**The minimum direct gap as a criterion for choosing among crystals of four elements**

Among 16 crystals of four elements, one with a minimum direct gap of 0.46 eV, within 0.05 eV, is wanted. Calculations with r2SCAN+D3(BJ) in VASP treat one candidate at a time.

The volume per atom of each candidate has been calculated before. The table that follows reports these results.

```
candidate,volume per atom (Å³)
ZrHf2Se2S4 (C2/m),23.365
Ga2In2Se3S (Cm),26.143
In2BiSbTe6 (Pm),32.661
Ga2In6Te3Se5 (Pm),30.732
WMoTe2Se2 (P3m1),22.894
WMoSe2S2 (P3m1),19.125
WMoSe3S (P3m1),19.803
VReMo2S8 (Imm2),17.516
W2MoSeS5 (Cm),18.386
Na2La2AsCl5 (I4/mmm),31.345
Bi2As4Te8Se (Cm),29.770
ZrHf2Se4S2 (Cm),24.314
W2MoSe2S4 (Cm),18.801
TaInSe2S2 (Pm),24.200
Na2Bi2SO3 (Imm2),19.653
KSrIn3P4 (P-43m),29.629
```

Among crystals of four elements, a larger volume per atom has in earlier results mostly gone together with a smaller minimum direct gap. The search draws on this tendency.

The first candidate is Ga2In2Se3S. Its minimum direct gap comes out as 1.09 eV. This is too high, so a crystal with a larger volume per atom comes next. It is In2BiSbTe6, with a volume per atom of 32.661 Å³, and it gives 0.44 eV. This lies within the tolerance. This crystal is the one that was sought.